We look for a crystal with a density of 2.193 g/cm³, within 0.100 g/cm³, among 10 crystals of space group I4/mmm that contain fluorine. Each candidate is calculated separately with PET-MAD-S 1.6, using UPET 0.3.1.

The following table lists the candidates together with their known mean atomic mass.

```
candidate	mean atomic mass (u)
Li3AuF4	36.7
K2MgCl2F2	30.2
Cs2SiCl2F4	49.0
Cd2PbF6	60.7
Cs2AgF4	64.2
NaLi2F3	15.6
K2AgF4	37.4
Rb2MgF4	38.7
K2HgCl2F2	55.4
Rb2AgPdF6	49.9
```

Among crystals of space group I4/mmm that contain fluorine, a higher mean atomic mass has mostly gone together with a higher density in earlier results, and the search uses this as a guide.

Starting with Rb2AgPdF6, we obtain 5.102 g/cm³.

To bring the value down toward the target, we move to a lower mean atomic mass with K2MgCl2F2, whose mean atomic mass is 30.2 u. Its result is 2.155 g/cm³.

That value is close enough to the target of 2.193 g/cm³, so this crystal is the one sought.